# Screening antimony-doped crystals for a target substitution energy

Which crystal should we pick? The candidates are 8 antimony-doped crystals. The goal is a substitution energy of 6.828 eV, within 0.030 eV. We compute the substitution energy of each candidate separately, with PBEsol in the unnamed code.

Each candidate's distance to the site's neighbours is known from earlier calculations. The table lists them.

| candidate | crystal structure | defect | mean distance to neighbours (Å) |
|---|---|---|---|
| Si4Ge3SnC2 | Cm | Sb-doped, cell of 30 atoms | 2.550 |
| Si3Ge3Sn2 | Cm | Sb-doped, cell of 32 atoms | 2.722 |
| Pd5SnP | P4/mmm | Sb-doped, cell of 28 atoms | 2.835 |
| CoSn2 | I4/mcm | Sb-doped, cell of 24 atoms | 3.124 |
| Pb7Te2S5 | C2/m | Sb-doped, cell of 28 atoms | 2.874 |
| Ge7Pb | Pmm2 | Sb-doped, cell of 32 atoms | 2.770 |
| Si3N4 | P6_3/m | Sb-doped, cell of 42 atoms | 2.035 |
| Si2Ge3Sn5 | R3m | Sb-doped, cell of 30 atoms | 2.810 |

We can use a trend seen in antimony-doped crystals. Those with a larger distance to the site's neighbours mostly have a lower substitution energy.

We begin with Sb-doped Ge7Pb. Its calculated substitution energy is 0.467 eV.

With the result below the target, the search moved to Sb-doped Si3N4, whose distance to the site's neighbours is smaller at 2.035 Å, and obtained 6.811 eV.

This crystal meets the target, 6.828 eV, and we stop after two runs.